## Selecting from crystals that contain tin by effective electron mass

Of 13 crystals that contain tin, the aim was to identify one with an effective electron mass of 0.371 mₑ, to within 0.009 mₑ. The effective electron mass was obtained with PBE+D3(BJ) in SIESTA 5.4.2, candidate by candidate. Before these calculations, the structures had been relaxed using PBEsol. Values of the minimum direct gap for all candidates came from earlier calculations and are shown below.

| candidate | structure | minimum direct gap (eV) |
|---|---|---|
| Na4SnO4 | P-1 | 2.298 |
| SiGeSnN4 | Pm | 1.809 |
| Si4SnC5 | R3m | 2.485 |
| Rb2SrSnIBr5 | Pmmm | 1.211 |
| ZnCdSn2O6 | R3 | 1.437 |
| Al4SnO8 | C2/m | 3.548 |
| Ge3SnO8 | Immm | 0.985 |
| MgZnSn2O6 | R3 | 2.139 |
| ZnSnO3 | C2/m | 0.833 |
| Li8SnO6 | R-3 | 4.049 |
| SiGeSnN4 | P2_1/m | 1.902 |
| Rb2CaSnIBr5 | Pmmm | 1.076 |
| SiGe4SnN8 | Pm | 1.945 |

The choice was guided by earlier results for crystals that contain tin, in which a larger minimum direct gap mostly went with a larger effective electron mass.

1. Starting with Rb2CaSnIBr5, the effective electron mass was found to be 0.201 mₑ.
2. The result was too low. A candidate with a larger minimum direct gap was therefore chosen, Si4SnC5 at 2.485 eV, and it gave 0.366 mₑ.

With this result the crystal being looked for had been found, after two runs.